The target is a bulk modulus of 196 GPa, within 7 GPa. The candidates are 9 crystals of space group R-3m. They are calculated one after the other with PBEsol in VASP.

Below are the candidates with their mean nearest-neighbour distance, taken from earlier calculations.

| candidate | mean nearest-neighbour distance (Å) |
|---|---|
| ZnPbS2 | 2.654 |
| LiCu3O2 | 1.820 |
| GaInN2 | 2.189 |
| CaMgS2 | 2.670 |
| Ti2AlB6 | 1.937 |
| Al2SbP | 2.613 |
| Zr2CO | 2.286 |
| Mg2PI | 2.730 |
| LiBiSe2 | 2.829 |

Among crystals of space group R-3m, those with a larger mean nearest-neighbour distance mostly have a lower bulk modulus. We use this trend to choose the next candidate.

First comes Mg2PI. The calculated bulk modulus is 48 GPa. The result is below the target, so we pick a crystal with a smaller mean nearest-neighbour distance. This is GaInN2, with 2.189 Å. It yields 200 GPa. This crystal is the one we were looking for. The search ends after two runs.